We seek, among 10 crystals that contain indium, a crystal whose bulk modulus is 173.70 GPa to within 5.00 GPa. Each candidate is calculated in turn using MACE-MPA-0 in MACE.

The volume per atom of each candidate is known from earlier calculations and is listed below.

\begin{tabular}{lr}
\hline
candidate & volume per atom (Å³) \\
\hline
ScIn2N3 (Cc) & 15.59 \\
ScAl2InN4 (P2/m) & 10.36 \\
In2AsP (R-3m) & 22.22 \\
La6In8ICl (I4/m) & 29.38 \\
Al3In3As4N2 (P3m1) & 21.48 \\
Hf2InTlO6 (Amm2) & 20.61 \\
Y2GaInN4 (P2/m) & 13.05 \\
Al2InN3 (P3m1) & 12.23 \\
LaGaInPd (Cmmm) & 23.49 \\
AlIn2BSb4 (P-4m2) & 29.69 \\
\hline
\end{tabular}

In earlier results for crystals that contain indium, crystals with a larger volume per atom mostly have a lower bulk modulus. This rule, which applies to crystals that contain indium, directs the search.

1. Start with Y2GaInN4. The result is 145.08 GPa.
2. The result is below target, so a smaller volume per atom is called for. ScAl2InN4 has 10.36 Å³ and comes out at 211.73 GPa.
3. Linear estimate from the last two points: a volume per atom of about 11.89 Å³. The closest remaining candidate is Al2InN3, at 12.23 Å³, which gives 176.91 GPa.

The result meets the target of 173.70 GPa, so this is the crystal that was looked for.